Out of 9 crystals that contain sulfur, I looked for one with a density of 5.9 g/cm³, within 0.2 g/cm³. Each candidate was calculated in turn using PBEsol in VASP. The mean atomic mass was already available for all the candidates and is listed below.

\begin{tabular}{lr}
\hline
candidate & mean atomic mass (u) \\
\hline
Pb4TeSO10 (Cm) & 72 \\
LiNbS3 (R-3c) & 39 \\
SnSO (Imma) & 56 \\
MgMnCu4Si2S8 (Pm) & 40 \\
Sn5PbTeSe2S3 (Cm) & 99 \\
Sr2TeS (P4/mmm) & 84 \\
CdHg4S5 (R3m) & 108 \\
RbLiS (P4/nmm) & 41 \\
NaS3N (R-3c) & 27 \\
\hline
\end{tabular}

Among crystals that contain sulfur, previous results show that the density is mostly higher where the mean atomic mass is higher, so the choice was guided by the mean atomic mass.

First, Pb4TeSO10 was calculated, and the result is 7.2 g/cm³. As this is too high, a crystal with a lower mean atomic mass was needed, and MgMnCu4Si2S8, at 40 u, gives 3.7 g/cm³. Based on a straight line through the last two results, the mean atomic mass needed is about 60 u. The closest remaining candidate is SnSO (56 u), giving 5.0 g/cm³. The search therefore ended without a match. On the basis of the results so far and the rule guiding the search, the crystal being sought should have a mean atomic mass between 56 u and 72 u, yet none of the untried candidates falls within that range. The closest result was that of SnSO, at 5.0 g/cm³.